We ask at which biaxial strain in the (0001) plane the band gap of AlGa2InO6 (R3) reaches 3.66 eV, within 0.03 eV, and answer this with calculations using HSE06@PBE in GPAW. Before these calculations, the crystal structures had been relaxed with PBE. Only the settings 0, +1, +2 and +3 % enter the calculations, so the answer must come from among them.

Starting at +1 %, we find 3.84 eV.

The first value is too high, but the way down is not yet clear. A run at +2 % gives 3.67 eV. This value, 3.67 eV at +2 %, meets the target, and the search stops.